The minimum direct gap of Ti3SiO8 (P2/m) is calculated at several values of biaxial strain in the (001) plane with PBEsol in SIESTA, until it reaches 1.74 eV to within 0.02 eV. Results can only be obtained for -3.6, -2.4, -1.2 and 0 %.

The initial calculation, at 0 %, returns 1.44 eV. With the first result too low at an end of the range, only one side of the settings was left to try. Setting -1.2 % came next and yielded 1.50 eV.

The change was in the right direction but insufficient. At -2.4 %, further along, the result is 1.61 eV. A linear estimate from the last two runs puts the target at roughly -3.8 %. The closest setting available is -3.6 %, and it gives 1.75 eV. This lies within the tolerance, so the search ends here.